Screen of crystals of space group P3m1 that contain tellurium by linear thermal expansion coefficient at 300 K

Among 16 crystals of space group P3m1 that contain tellurium, one with a linear thermal expansion coefficient at 300 K within 0.1 ×10⁻⁶/K of 5.9 ×10⁻⁶/K is sought. Calculations with PBEsol in VASP are run for one candidate at a time. Each candidate's shear modulus comes from earlier calculations and is shown in the following table.

| candidate | shear modulus (GPa) |
|---|---|
| MgZn2TeSe2 | 20 |
| MgZn2Te3 | 18 |
| MgCd2TeS2 | 16 |
| MgZnHgTe3 | 15 |
| HgZnTe2 | 17 |
| MgZnBeTe3 | 20 |
| CdHgTeSe | 13 |
| Zn2HgTeSe2 | 21 |
| MgCd2Te3 | 13 |
| ZnCdTe2 | 18 |
| Zn2TeS | 27 |
| Cd2TeS | 14 |
| ZnBeCdTe3 | 22 |
| MgCd2Te2Se | 14 |
| ZnHg2Te3 | 16 |
| MgHg2Te3 | 13 |

Earlier results for crystals of space group P3m1 that contain tellurium show that those with a higher shear modulus mostly have a larger linear thermal expansion coefficient at 300 K. This guides the choice of candidates.

The first candidate is ZnBeCdTe3, and its linear thermal expansion coefficient at 300 K comes out as 6.4 ×10⁻⁶/K. Since the value is above the target, a candidate with a lower shear modulus is chosen: MgZn2TeSe2, at 20 GPa. Its result is 6.4 ×10⁻⁶/K. With the result too high, MgZn2Te3 follows, having a lower shear modulus of 18 GPa. It gives 6.5 ×10⁻⁶/K. This does not fit the rule of thumb: the result for MgZn2Te3 is further from the target, showing that shear modulus alone does not settle it. The search continues. Since the value is above the target, a candidate with a lower shear modulus is chosen: ZnHg2Te3, at 16 GPa. Its result is 5.6 ×10⁻⁶/K. The last two results, joined by a straight line, point to a shear modulus near 17 GPa. Next is HgZnTe2, whose shear modulus of 17 GPa is the closest remaining. The result is 5.9 ×10⁻⁶/K. That is within the tolerance: the crystal sought is HgZnTe2, with 5.9 ×10⁻⁶/K, found after five runs.